At which biaxial strain in the (0001) plane does the volume per atom of Ta3AlC2 (P6_3/mmc) come to 12.76 Å³, within 0.03 Å³? This was determined from PET-OMAD-S calculations performed in UPET 0.3.1. Runs are available at -2, -1, 0, +1 and +2 % and at no other settings.

The search started at 0 %, where the value obtained was 13.08 Å³. The value obtained so far was too high. Since stretching a crystal usually gives it more volume, the next run used -2 %, which gave 12.75 Å³. The result is within the tolerance, and no further runs were needed. In total the search took two runs. An interpolation between the runs indicates that 12.76 Å³ itself would be obtained at roughly -1.94 %.